### On the choice of share of Ge replaced by Sn for a specified band gap in GeSb2Te4 (single layer)

The target is a band gap of 0.66 eV for GeSb2Te4 (single layer), with a tolerance of 0.01 eV. The share of Ge replaced by Sn is varied between runs, each calculated with PBE in GPAW. At settings other than 0, 33.3, 66.7 and 100 %, no runs could be done.

Starting at 100 %, one obtains 0.63 eV.

The value from the first run is too low, and that run used the extreme setting. Accordingly, the search continues on the one remaining side with 66.7 %, which gives 0.64 eV.

Drawing a straight line through the two most recent results gives an estimate of about 0 %. At the nearest available setting, 0 %, the value is 0.80 eV.

Since the results at 0 % and 66.7 % bracket the target, a run is made at 33.3 %, which lies between them. It yields 0.66 eV.

This result is close enough to the target of 0.66 eV, so the search stops here, after four runs in total.